Matching a wanted bulk modulus within a set of crystals of space group P4/mmm that contain oxygen

In this section, 13 crystals of space group P4/mmm that contain oxygen were searched for one with a bulk modulus of 150.8 GPa to within 2.0 GPa. The runs were made one after another with PBE in the unnamed plane-wave code.

The table below lists the volume per atom of the candidates, taken from earlier calculations.

```
candidate   volume per atom (Å³)
Ba2SrZr3O9                 14.91
YCd4BiO4                   19.01
LaTi2CuO6                  11.80
Ba2SrHf3O9                 14.69
LiSn2BiO6                  13.45
GaPb2SbO6                  13.02
NaLaZr2O6                  14.14
BaSrGe2O6                  11.96
Ba2ZrPbO6                  15.67
WSO6                       12.41
LaTi2AgO6                  11.97
MgHfAl2O6                   9.72
LaTi2AuO6                  12.02
```

Among crystals of space group P4/mmm that contain oxygen, a larger volume per atom had mostly gone with a lower bulk modulus in earlier results. The choice of candidates followed this trend.

The search began with LaTi2AuO6, which gave 185.0 GPa. The value lay above the target. The next candidate therefore had a larger volume per atom: NaLaZr2O6, with 14.14 Å³, which gave 156.8 GPa. A straight line through the two most recent results met the target at a volume per atom of about 14.59 Å³. Since Ba2SrHf3O9 came nearest with 14.69 Å³, it was taken next and gave 156.2 GPa. As the value was above the target, Ba2SrZr3O9 was calculated next, having a larger volume per atom, 14.91 Å³. It gave 150.6 GPa. It was thus the crystal that had been looked for, with a result matching the target of 150.8 GPa.